The task: find, among 14 crystals that contain oxygen, a crystal whose band gap comes within 0.2 eV of 3.7 eV. VASP 6.6.1 computes one candidate after the other with PBE. The atomic positions and cell shapes are relaxed beforehand with PBEsol. The search can draw on the mean atomic mass, known for all candidates and listed below.

\begin{tabular}{lrr}
\hline
candidate & structure & mean atomic mass (u) \\
\hline
Mo3O & P-31c & 75.96 \\
Ba2TiNbO6 & Fm-3m & 51.14 \\
BaSrZr2O6 & Fm-3m & 50.34 \\
Ba2HgPdO4 & P4/mmm & 80.71 \\
CsLaNb2O7 & P4/mmm & 51.78 \\
Ba2TiSnO6 & Amm2 & 53.72 \\
BaCaTi2O6 & Pm & 36.91 \\
ZrHf2NbO8 & Amm2 & 55.76 \\
Sr2TaBiO6 & Amm2 & 66.12 \\
MgAl4CdO8 & F-43m & 26.62 \\
Pb2O3 & P2\_1/c & 92.48 \\
ZrTi2N2O & I4mm & 38.50 \\
Al2AsPO8 & I-4 & 23.99 \\
HfTiSi6O16 & C2 & 27.12 \\
\hline
\end{tabular}

Earlier data on crystals that contain oxygen suggest that the mean atomic mass and the band gap move apart: a higher mean atomic mass mostly comes with a smaller band gap. The choice of candidates follows this.

The search starts with Ba2HgPdO4. Its band gap is 0.0 eV. Too low. We turn to BaCaTi2O6, whose mean atomic mass is lower at 36.91 u, and obtain 2.2 eV. To raise the value, we try MgAl4CdO8, with a mean atomic mass of 26.62 u, which is lower. It returns 3.7 eV. The result meets the target of 3.7 eV, so this crystal is the answer.